The question here is at which biaxial strain in the (100) plane the density of IrO2 (rutile) reaches 11.85 g/cm³, within 0.01 g/cm³. It is answered with r2SCAN calculations in the unnamed code. Calculations for this entry are available only at -2.25, -1.5, -0.75 and 0 %.

The search begins at -0.75 %, where the result is 11.74 g/cm³.

The value so far is too low, and since stretching a crystal usually lowers its density, the next setting to try is -2.25 %, which gives 11.85 g/cm³. This result lies within the tolerance, and the search ends.